We are looking among 12 crystals that contain tellurium for one with a longitudinal speed of sound of 5.14 km/s, to within 0.20 km/s. Each candidate is calculated separately with CHGNet 0.3.0 in the chgnet package. We have the mean atomic mass for all candidates in hand. Here it is.

| candidate | structure | mean atomic mass (u) |
|---|---|---|
| Fe3TeO6 | R3 | 39 |
| Bi2TeO2 | I4/mmm | 116 |
| ZnTeO4 | P2/c | 43 |
| Rb2Te | antifluorite | 100 |
| GeTe | rock salt | 100 |
| MoTe2O9 | P4/mmm | 41 |
| Sr3FeTeO7 | I4mm | 47 |
| MoTe2O9 | Cmmm | 41 |
| ZnCd3Te4 | P-43m | 114 |
| Pb3Te2Se | P-3m1 | 159 |
| Li2TiTeO6 | Pmm2 | 29 |
| PbTe | rock salt | 167 |

Earlier results for crystals that contain tellurium show that those with a higher mean atomic mass mostly have a lower longitudinal speed of sound. We use this to guide the choice among the candidates. First up is ZnCd3Te4, with a result of 2.63 km/s. Below target, so we go to Sr3FeTeO7, whose mean atomic mass is lower at 47 u. Result: 5.25 km/s. The result lies within the tolerance, so this crystal is the one we wanted.